Here is our question. At which biaxial strain in the (100) plane does the volume per atom of RbAlPBr (Cc) reach 32.57 Å³, within 0.03 Å³? We answer it with PET-MAD-S 1.6 calculations in UPET. Keep in mind that only a few settings are available. They are 0, +0.5, +1 and +1.5 %.

First we try +1.5 %. We obtain 32.77 Å³. The current value is too high. Here the physics helps, since stretching a crystal usually gives it more volume. The next setting is therefore +1 %. It gives 32.57 Å³. The result is close enough to the target of 32.57 Å³. We can stop the search now.